### Worked problem: a target electron affinity among films that contain germanium

From 12 films that contain germanium, find one with an electron affinity of 4.08 eV, to within 0.04 eV. Candidates are calculated singly with RPBE in VASP. All structures come from an earlier relaxation with PBE, a different method. The band gap of each candidate is known from earlier calculations:

| candidate | crystal structure | film | band gap (eV) |
|---|---|---|---|
| GeTe(11-20) | R3m | 8.4 Å | 0.705 |
| Si3Ge(010) | P2_1/m | 7.8 Å, H-capped | 1.720 |
| Ge2BiSbTe5(010) | Cm | 12.3 Å | 0.706 |
| SiGe2C(11-20) | P3m1 | 7.2 Å | 0.237 |
| Si5Ge(100) | I-4m2 | 7.8 Å, H-capped | 1.274 |
| GeSn2C(11-20) | R3m | 4.0 Å | 0.531 |
| Si3GeSn2(100) | Imm2 | 4.2 Å, H-capped | 1.357 |
| SiGeO4(001) | P2/c | 9.3 Å | 3.190 |
| SiGe2C3(010) | Cm | 9.6 Å | 0.174 |
| Si2GeC(100) | Pmn2_1 | 8.6 Å | 0.404 |
| SiGe2Pb(11-20) | R3m | 4.2 Å | 0.429 |
| BeGeAs2(11-20) | R3m | 7.7 Å | 0.334 |

Earlier results for films that contain germanium show that those with a larger band gap mostly have a smaller electron affinity. This guides the choice of the next candidate.

1. Starting with BeGeAs2(11-20), the result is 4.57 eV.
2. Above the target: a larger band gap is needed, and Si5Ge(100), at 1.274 eV, gives 3.41 eV.
3. Next comes Ge2BiSbTe5(010), whose band gap of 0.706 eV is nearest to 0.731 eV, where a straight line through the last two results reaches the target. It gives 3.87 eV.
4. By a linear estimate from the last two results, the target lies at a band gap near 0.447 eV. Closest among the rest is SiGe2Pb(11-20), at 0.429 eV, which gives 4.20 eV.
5. From the last two results, a linear estimate points to a band gap of about 0.530 eV. Of the remaining crystals, GeSn2C(11-20), at 0.531 eV, is nearest. It gives 3.88 eV.

Final answer: not found. The search aimed at 4.08 eV and was guided by a rule which, with the results in hand, puts the required band gap between 0.429 eV and 0.531 eV. Every untried candidate lies outside this range. Over the five runs, the closest result was 4.20 eV, for SiGe2Pb(11-20).